**Selection among crystals with the wurtzite structure by band gap**

The task is to find which of 12 crystals with the wurtzite structure has a band gap of 5.6 eV, within 0.2 eV. The band gap is calculated for one candidate at a time with r2SCANh in VASP 6.6.1. The crystal structures had been relaxed beforehand with PBEsol.

The following table lists the mean atomic mass, already known, for each candidate.

```
candidate,mean atomic mass (u)
MgTe,75.95
ZnO,40.69
ZnSe,72.18
GaN,41.87
InAs,94.87
CdS,72.23
BN,12.41
GaP,50.35
AlSb,74.37
AlP,28.98
SiGe,50.36
AlN,20.49
```

For crystals with the wurtzite structure, earlier results indicate that the band gap is mostly smaller where the mean atomic mass is higher. This trend is used to select the next candidate.

The first candidate is InAs, with a calculated band gap of 0.7 eV. This is below the target, so a crystal with a lower mean atomic mass is taken next: AlN, with a mean atomic mass of 20.49 u. It gives 5.5 eV. The value is within the tolerance of the target, so this is the crystal that was looked for, and two runs were needed.